Finding the biaxial strain in the (110) plane at which FeNi3 (Cu3Au type) reaches a set density

We look for the biaxial strain in the (110) plane that brings the density of FeNi3 (Cu3Au type) to 9.19 g/cm³, within 0.02 g/cm³, calculating each setting with EAM in LAMMPS. The settings available for the runs are 0, +0.8, +1.6 and +2.4 %, and no others.

The first run, at 0 %, gives 9.29 g/cm³. Because stretching a crystal usually lowers its density and the current value is too high, the next setting to try is +0.8 %. This yields 9.18 g/cm³. This is within the tolerance, so the search ends here. Interpolated between the results, the setting for exactly 9.19 g/cm³ is about +0.727 %.